# On the pressure required for a target mean nearest-neighbour distance in RbF (rock salt)

Calculations with rSCAN in GPAW serve to establish the pressure at which RbF (rock salt) attains a mean nearest-neighbour distance of 2.7584 Å, within 0.0040 Å. The available runs are restricted to the settings 0, 1, 2 and 3 GPa.

At 0 GPa, the first run yields 2.8099 Å. It is known that pressure usually brings the atoms closer together. With the present value too high, the appropriate next setting is 2 GPa, and it gives 2.7576 Å. The result agrees with the target of 2.7584 Å within the tolerance, so no further run is needed. Interpolation between the runs places exactly 2.7584 Å at about 1.97 GPa.